Using VASP 6.6.1 with PBE, we search for the biaxial strain in the (0001) plane at which the volume per atom of GdInN2 (R-3m) equals 14.612 Å³ within 0.030 Å³. The runs are restricted to 0, +1, +2 and +3 %, and no other settings can be used.

A first run at 0 % yields 14.237 Å³.

At this stage the value is too low. We know that stretching a crystal usually gives it more volume, so we move to +1 % and obtain 14.432 Å³.

From a straight line through the two most recent points, the target lies near +1.9 %. At +2 %, the nearest available setting, the result is 14.626 Å³.

As this falls within the tolerance, we stop the search, having made three runs in total.